# Finding a crystal with a chosen substitution energy among cadmium-doped crystals

Which of these 16 cadmium-doped crystals has a substitution energy of 6.019 eV, within 0.080 eV? I calculate the substitution energy one candidate at a time, with PBE in the unnamed code. I start from the changes in volume per atom calculated earlier for each candidate.

| candidate | crystal structure | defect | change in volume (%) |
|---|---|---|---|
| BaCaSb4 | Pm | Cd-doped, cell of 24 atoms | -0.27 |
| KFeTe2 | C2/c | Cd-doped, +3% biaxial strain in the (010) plane, cell of 32 atoms | -0.14 |
| CuInS2 | P6_3/mmc | Cd-doped, cell of 32 atoms | 2.14 |
| Sc6In2CN | Fm-3m | Cd-doped, cell of 40 atoms | 0.03 |
| NaSrIn3P4 | P-43m | Cd-doped, cell of 36 atoms | 1.25 |
| ZnHg2Te3 | C2 | Cd-doped, cell of 24 atoms | -1.66 |
| ZnSb2O4 | P4_2/mbc | Cd-doped, cell of 28 atoms | 3.81 |
| AgSe | zinc blende | Cd-doped, cell of 32 atoms | 0.76 |
| AlGa3As2P2 | Cm | Cd-doped, cell of 32 atoms | 1.28 |
| In2Ni3S2 | R-3m | Cd-doped, cell of 28 atoms | -0.07 |
| Al2GaInO6 | Cm | Cd-doped, cell of 30 atoms | 4.92 |
| Al13Os4 | C2/m | Cd-doped, cell of 34 atoms | 1.29 |
| La3Ga2In3Tl | P3 | Cd-doped, cell of 27 atoms | 1.00 |
| ScGaInSb3 | I4mm | Cd-doped, cell of 30 atoms | -0.54 |
| GaInHgTe4 | I-4 | Cd-doped, cell of 35 atoms | -0.74 |
| CrFeO3 | R-3 | Cd-doped, cell of 40 atoms | 1.80 |

Previous results for cadmium-doped crystals link change in volume per atom and substitution energy. Those with a larger change in volume per atom mostly have a higher substitution energy, and I choose on that basis.

First candidate: Cd-doped CrFeO3. Result: 0.886 eV. That is below the target. Next is Cd-doped Al2GaInO6, with a larger change in volume per atom of 4.92 %. Result: 6.032 eV. That is the crystal sought. I needed two runs to find it.